Using UPET with PET-OMat-S, we search for the biaxial strain in the (001) plane that brings the mean nearest-neighbour distance of FeB (Pnma) to 1.9672 Å within 0.0006 Å. Calculations are available only at -1, 0, +1 and +2 %.

The first run, at 0 %, gives 1.9655 Å.

+1 % is chosen next because the value is too low and stretching a crystal usually moves its atoms apart. This run gives 1.9671 Å.

The search is complete after two runs, since this value matches the target within the tolerance.